**Finding the strain along [1-100] under uniaxial stress that gives BN (P6_3/mmc) a chosen minimum direct gap**

For BN (P6_3/mmc), the question is at which strain along [1-100] under uniaxial stress the minimum direct gap reaches 3.235 eV, within 0.005 eV. Calculations with vdW-DF-cx in SIESTA 5.4.2 answer it one run at a time. It helps to keep in mind that the calculations cover just -1, 0, +1 and +2 %, and nothing beyond these settings.

Starting at +1 %, the calculation returns 3.183 eV. This falls short of the target. One result alone cannot tell us the direction to go, so we try +2 % next and get 3.140 eV.

A straight line through the last two runs reaches the target at about -0.2 %. The nearest available setting is 0 %, which gives 3.222 eV. The result has moved toward the target but has not reached it, so we continue to -1 % and get 3.245 eV. The target of 3.235 eV falls in the gap between two neighbouring settings, -1 % and 0 %. Both results stay outside the tolerance, so no setting qualifies. The best available is -1 %, giving 3.245 eV, while a straight-line estimate between the two points to about -0.6 %.